To find a crystal with a linear thermal expansion coefficient at 300 K of 4.3 ×10⁻⁶/K within 0.3 ×10⁻⁶/K among 13 crystals of space group I4_1md, candidates are calculated one after another with PBEsol in VASP. Values of the bulk modulus, known from earlier calculations, are given for each candidate in the table below.

```
candidate  bulk modulus (GPa)
WAs                     222.0
YAlGe                    86.2
LaAlSi                   85.3
WP                      261.4
RuSiO4                  288.7
MoAs                    204.6
MoP                     239.4
TaP                     220.0
NbP                     203.1
GeSnO4                  200.2
LaAlGe                   78.8
TaN                     363.1
TaAs                    191.4
```

For crystals of space group I4_1md, earlier results link a higher bulk modulus with a smaller linear thermal expansion coefficient at 300 K in most cases, which indicates where to look next.

First, MoP is calculated, giving a linear thermal expansion coefficient at 300 K of 5.4 ×10⁻⁶/K. With the result above the target, the search moves to a higher bulk modulus and takes WP (261.4 GPa), which gives 5.3 ×10⁻⁶/K. The value is too high, which points to a higher bulk modulus. The next candidate, RuSiO4 at 288.7 GPa, gives 4.2 ×10⁻⁶/K. This crystal meets the target of 4.3 ×10⁻⁶/K, so the search ends after three runs.